Which of 11 crystals of space group P-6m2 has a density of 3.686 g/cm³, within 0.300 g/cm³? We calculate the density with PW91 in SIESTA, one candidate at a time.

The table below lists the mean atomic mass of each candidate, which is already known.

<table>
<tr><th>candidate</th><th>mean atomic mass (u)</th></tr>
<tr><td>K10BrN3</td><td>37</td></tr>
<tr><td>Na3BrCl2</td><td>37</td></tr>
<tr><td>Sc2V</td><td>47</td></tr>
<tr><td>InCuPd2</td><td>98</td></tr>
<tr><td>KHfPBr2</td><td>82</td></tr>
<tr><td>TaAlW</td><td>131</td></tr>
<tr><td>NbAlW</td><td>101</td></tr>
<tr><td>Pb6SeS5</td><td>124</td></tr>
<tr><td>CaCdAsCl</td><td>66</td></tr>
<tr><td>NbMoN2</td><td>54</td></tr>
<tr><td>SiGeO4</td><td>27</td></tr>
</table>

We pick candidates with one trend in mind. In earlier results for crystals of space group P-6m2, a higher mean atomic mass mostly came with a higher density.

Starting with NbMoN2, we get a density of 8.551 g/cm³. The value is too high, so we choose SiGeO4, which has a lower mean atomic mass of 27 u. The calculation gives 2.318 g/cm³. Since we are below the target, we move to a higher mean atomic mass and try K10BrN3, with a mean atomic mass of 37 u. This gives 1.682 g/cm³. The result for K10BrN3 moved away from the target, against the rule of thumb. So the mean atomic mass is not all that counts. We continue the search. Since we are below the target, we move to a higher mean atomic mass and try Sc2V, with a mean atomic mass of 47 u. This gives 3.870 g/cm³. That meets the target of 3.686 g/cm³ within the tolerance, so this is the crystal we wanted.